This entry seeks the pressure at which NaMoS3 (cubic perovskite) has a density of 3.61 g/cm³. A deviation of 0.01 g/cm³ is accepted. The runs use rSCAN in GPAW 26.7.0. Only the settings 0, 1.5, 3 and 6 GPa are available for runs.

The first run, at 0 GPa, gives 3.40 g/cm³.

It is known that pressure raises the density. The value reached so far is too low. The next run therefore uses 1.5 GPa. Its result is 3.46 g/cm³.

Drawing a straight line through the last two results gives about 5.2 GPa. The closest setting available is 6 GPa. It yields 3.61 g/cm³.

This value counts as a match for the target of 3.61 g/cm³. The search ends here.